Among 12 crystals that contain silicon, a crystal with an isotopically pure lattice thermal conductivity at 300 K within 8 W/(m K) of 34 W/(m K) is sought. Each candidate is calculated in turn with PET-OMat-S, using UPET. For each candidate, the transverse speed of sound from earlier calculations is given in the table.

```
candidate     structure  transverse speed of sound (km/s)
SiGe        zinc blende                              3.74
Si3N4            P6_3/m                              6.13
SiGe3             P-4m2                              3.29
SiO2             P3_121                              4.14
SiO2             rutile                              6.89
SiGePb             C2/m                              1.87
Si3Ge5            P-43m                              3.50
SiC            wurtzite                              7.67
HfPtSi     half-Heusler                              2.51
SiC3              P-4m2                              8.59
MgSiO3              R-3                              5.67
HfNiSi     half-Heusler                              3.21
```

Since earlier results for crystals that contain silicon mostly pair a higher transverse speed of sound with a higher isotopically pure lattice thermal conductivity at 300 K, the candidates are chosen accordingly.

The first candidate is SiC, with an isotopically pure lattice thermal conductivity at 300 K of 449 W/(m K). Above the target, the search moves to a lower transverse speed of sound and takes SiGePb (1.87 km/s). This gives 6 W/(m K). Joining the last two results by a straight line gives about 2.24 km/s as the transverse speed of sound for the target. HfPtSi, with 2.51 km/s, is nearest among those left and gives 23 W/(m K). A linear estimate from the last two results places the target near a transverse speed of sound of 2.92 km/s. The closest remaining candidate is HfNiSi, at 3.21 km/s, with 32 W/(m K). This crystal meets the target of 34 W/(m K) within the tolerance, and the search stops.